Aim: the biaxial strain in the (001) plane that brings the in-plane stress of Co5Ni (P2/m) to 3.55 GPa, within 0.80 GPa. Method: PBEsol in VASP. My calculations are restricted to the settings -1.5, -0.75, +0.75 and +1.5 %, so I cannot evaluate any value in between.

My first calculation is at -0.75 %, with a result of -4.08 GPa. So far the value is too low. It is known that more stretching needs more tensile stress. I therefore choose +1.5 % as the next setting and obtain 7.19 GPa.

I estimate the target at about +0.77 % with a straight line through the previous two runs. Running at +0.75 %, the nearest setting, I obtain 3.76 GPa. This is close enough to 3.55 GPa, so no further run is needed.